### The Debye temperature across crystals that contain lithium: finding a match

We search 11 crystals that contain lithium for a Debye temperature of 318.78 K, allowing a deviation of 10.00 K. The calculations, one candidate at a time, use PBEsol in VASP.

For every candidate the mean nearest-neighbour distance is known from earlier calculations, and the table below summarises these values.

| candidate | mean nearest-neighbour distance (Å) |
|---|---|
| Na3LiAl4O8 (C2) | 1.869 |
| LiScTeS (Pmm2) | 2.497 |
| SrLi4Se2I2 (P4/mmm) | 2.679 |
| LiGaPb2O6 (P-31m) | 2.059 |
| LiZnF3 (Pnma) | 1.949 |
| Li4AsH (I4_1/a) | 1.972 |
| LiAgSnN2 (P-4m2) | 2.158 |
| LiAsCl6 (R-3) | 2.312 |
| LiIn2Pd (Heusler) | 2.820 |
| Li3NbTeS3 (R3m) | 2.378 |
| Li2CdSnS4 (I-42m) | 2.419 |

Earlier results for crystals that contain lithium show that those with a larger mean nearest-neighbour distance mostly have a lower Debye temperature, and we use this to guide the choice of candidates. The first candidate is Na3LiAl4O8, and the calculation gives 559.33 K. Since we are above the target, the next candidate should have a larger mean nearest-neighbour distance. We choose LiScTeS, whose mean nearest-neighbour distance is 2.497 Å, and get 327.96 K. This crystal is therefore the one we were looking for, and the search ends here.